This search looked among 11 crystals that contain potassium for one with a volume per atom of 29.54 Å³, within 0.80 Å³, calculating one candidate after another with PBE in VASP 6.6.1. Known values of the mean atomic mass for the candidates were as follows:

| candidate | mean atomic mass (u) |
|---|---|
| K2ReI6 (Fm-3m) | 114 |
| KScTaAlO6 (P4mm) | 39 |
| K2AgSb (Cmcm) | 77 |
| K3CoGe4 (Pmmn) | 58 |
| K2TiPbO4 (I-4m2) | 50 |
| KAs2HO6 (P2_1/c) | 29 |
| KLaHf2Se6 (P4/mmm) | 101 |
| K2OsH5Br (I4mm) | 39 |
| K3Mo2Cl9 (P6_3/mmc) | 45 |
| CsKNClO8 (I-4m2) | 29 |
| CsK2ScV2O8 (P-3m1) | 35 |

Previous results for crystals that contain potassium indicated that the volume per atom mostly rose with the mean atomic mass, those with a higher mean atomic mass having a larger volume per atom. The search followed this.

The first candidate was KAs2HO6, with a volume per atom of 14.24 Å³. The value was below the target. A higher mean atomic mass was needed, and K2AgSb, at 77 u, gave 35.32 Å³. A straight line through the last two results put the target at a mean atomic mass of about 64 u. Of the candidates left, K3CoGe4 came nearest, at 58 u, and gave 29.82 Å³. That result was within the tolerance, and the search among the crystals ended with this one.